The task is to bring the volume per atom of BaZrO3 (cubic perovskite) to 15.32 Å³, within 0.02 Å³, by changing the biaxial strain in the (110) plane. Each run is a PBE calculation in Quantum ESPRESSO 7.5. Only a fixed set of settings can be used. These are 0, +0.8, +1.6 and +2.4 %.

Our first calculation is at +2.4 %. It yields 15.64 Å³. From physics we know that stretching a crystal usually gives it more volume. The current value is too high, so we move to +0.8 %. The result is 15.31 Å³. It is within the tolerance. So two runs were enough to reach the target. An interpolation between the runs puts exactly 15.32 Å³ at about +0.848 %.